# Tuning the in-plane stress of KIn9CoNi (P-6m2) through the biaxial strain in the (10-10) plane

It is to be determined at which biaxial strain in the (10-10) plane an in-plane stress of -1.217 GPa ± 0.200 GPa is obtained for KIn9CoNi (P-6m2). PET-MAD-S 1.6 calculations are run in UPET for this. The runs are restricted to -2.4, -1.2, +1.2 and +2.4 %.

A starting run at +2.4 % yields 1.916 GPa.

It is known that more stretching needs more tensile stress. With the current value too high, the search was therefore moved to +1.2 %, which gave 1.024 GPa.

Since the last step was in the right direction but too small, -2.4 % is calculated next, yielding -2.516 GPa.

A straight line through the last two runs reaches the target at about -1.1 %. The nearest available setting, -1.2 %, gives -1.194 GPa.

The result lies close enough to the target, and no further runs are needed. In total, four runs were made.